My goal was a lattice parameter c of 5.5440 Å for RbPbI2Br (P4/mmm), within 0.0100 Å, by adjusting the pressure. I did the calculations in GPAW at the PBEsol level. Of all the settings, only 0, 1, 2, 3 and 4 GPa are open to me for runs.

I started at 0 GPa and got 5.8160 Å. The value so far was too high. Since pressure usually shortens the lattice parameters, I knew which side to go to, and the next run at 1 GPa gave 5.7287 Å. A straight line through the last two runs reaches the target at about 3.1 GPa. The nearest setting I could use was 3 GPa, and it gave 5.5965 Å. Following a straight line through the last two results, I expected the target near 3.8 GPa. So I tried 4 GPa, the nearest setting, and got 5.5438 Å. Close enough to the target, so I stopped here.